A target band gap of 4.754 eV, with a tolerance of 0.010 eV, is set for Cs3I2Br (C2/m). The required biaxial strain in the (010) plane is located by calculations with HSE06@PBE in GPAW. The calculations were performed on structures relaxed in advance with PBEsol. Calculations can be carried out at 0, +1, +2 and +3 % and at no other settings.

The search is started at 0 %, where 4.923 eV is obtained.
The first run was made at one end of the available settings, and its value was too high. Only settings on one side remain, so +1 % was run next. It gave 4.854 eV.
The last two runs, joined by a straight line, point to about +2.4 %. The nearest setting that can be used is +2 %, where 4.784 eV is found.
The direction of the last step was correct, though not sufficient. At +3 %, further along, 4.717 eV is obtained.
No setting gives a result within the tolerance. The target of 4.754 eV lies between the results for the neighbouring settings +2 % and +3 %, but neither is close enough. The closest is +2 %, with 4.784 eV. A straight line between the two results reaches 4.754 eV at about +2.4 %.